Runs with r2SCAN in GPAW 26.7.0 were carried out on KHf2InO6 (P4/mmm) to find the pressure that gives a volume per atom of 12.995 Å³, within 0.030 Å³. Only the settings 0, 2.5, 5 and 7.5 GPa are available for the runs.

A first run was made at 0 GPa, giving 13.541 Å³. Because pressure lowers the volume per atom, a value that is too high indicates on which side the next setting should lie. The run is therefore made with 2.5 GPa. It gives 13.345 Å³. The linear estimate based on the last two runs is about 7.0 GPa. Since 7.5 GPa is the nearest available setting, it was chosen, giving 12.991 Å³. The value is accepted, since it falls within the tolerance of the target. The search ends after three runs.